Suppose we need a crystal with a density of 3.89 g/cm³, within 0.07 g/cm³, and we have 11 crystals that contain phosphorus to choose from. The density is calculated with rSCAN in VASP, one candidate at a time. For each candidate the mean atomic mass is known in advance, as the following table shows.

| candidate | mean atomic mass (u) |
|---|---|
| YPO4 (I4_1/amd) | 30.65 |
| Al4As3P (Pm-3m) | 45.46 |
| AlGaIn2P4 (Cm) | 56.28 |
| SiPbP2 (I-42d) | 74.31 |
| In4AsP3 (Cm) | 78.39 |
| AlBP2 (P-4m2) | 24.93 |
| Al3As2P (P3m1) | 43.63 |
| Al2AsP (P4/mmm) | 39.96 |
| GaB3P4 (P-43m) | 28.26 |
| SiP2 (Pa-3) | 30.01 |
| CaMgPb2P4 (I-4) | 75.33 |

We can let earlier results guide the search. Among crystals that contain phosphorus, those with a higher mean atomic mass have mostly also shown a higher density.

A first calculation for In4AsP3 gives 4.94 g/cm³. To bring the value down toward the target, we pick a crystal with a lower mean atomic mass, namely AlGaIn2P4 with 56.28 u. It yields 4.09 g/cm³. A linear estimate from the last two results gives a mean atomic mass of about 51.08 u. The closest remaining candidate is Al4As3P, at 45.46 u. The result is 4.30 g/cm³. Contrary to the rule, Al4As3P takes us further from the target. Clearly the mean atomic mass alone does not decide the outcome, so we carry on. To bring the value down toward the target, we pick a crystal with a lower mean atomic mass, namely Al2AsP with 39.96 u. It yields 3.90 g/cm³. This crystal therefore meets the target of 3.89 g/cm³ within the tolerance, and the search stops after four runs.